Here we search for the pressure that gives Si2GeSn3N8 (Pm) a mean nearest-neighbour distance of 1.841 Å, within 0.001 Å, using PBEsol in VASP. Keep in mind that runs can be done at 0, 2, 4 and 6 GPa and nowhere in between.

A first run at 0 GPa gives 1.844 Å. The value is too high. Since pressure usually brings the atoms closer together, the next setting to try is 2 GPa, which gives 1.839 Å. The target 1.841 Å falls between the results of the neighbouring settings 0 GPa and 2 GPa. Both are outside the tolerance, so no setting succeeds. The nearest is 2 GPa with 1.839 Å, and a line through both results crosses the target at roughly 1.2 GPa.